**Tuning the volume per atom of Cd3HgSe2S2 (P3m1) by biaxial strain in the (0001) plane**

Using VASP with PBEsol, we search for the biaxial strain in the (0001) plane giving Cd3HgSe2S2 (P3m1) a volume per atom of 26.927 Å³, within 0.040 Å³. Any run has to use one of 0, +1, +2 and +3 %.

A first run at +2 % returns 27.230 Å³. Next comes +1 %, chosen because stretching a crystal usually gives it more volume and the value so far is too high. This run gives 26.948 Å³. Since this falls within the tolerance, no further run is needed.